Search over strain along [001] under uniaxial stress for a target volume per atom of Si4GeSnN8 (Pm)

Using VASP 6.6.1 with PBEsol, we change the strain along [001] under uniaxial stress for Si4GeSnN8 (Pm) until its volume per atom lies within 0.02 Å³ of 11.70 Å³. The available settings are -3, -1.5, 0, +1.5 and +3 %, and no others.

The run at 0 % comes first and returns 11.62 Å³. So far the result is too low, and stretching a crystal usually gives it more volume. The search therefore moves to +3 % and obtains 11.78 Å³. A linear estimate based on the last two runs gives about +1.5 %. The closest setting available is +1.5 %, with 11.70 Å³. The result is close enough to 11.70 Å³, and the search ends here.